Adjustment of pressure to obtain a given lattice parameter c in NiCu (R-3m)

Calculations with PBEsol in the unnamed code are used to identify the pressure that brings the lattice parameter c of NiCu (R-3m) to 12.13 Å, within 0.01 Å. Results can be obtained at 0, 1.5, 3 and 4.5 GPa, and at no other settings.

The first run, at 4.5 GPa, gives 12.11 Å. The result so far is too low. The relation that pressure usually shortens the lattice parameters determines the side on which the search continues, and the calculation at 3 GPa yields 12.13 Å. With this result the target of 12.13 Å is met within the tolerance, and the search is complete.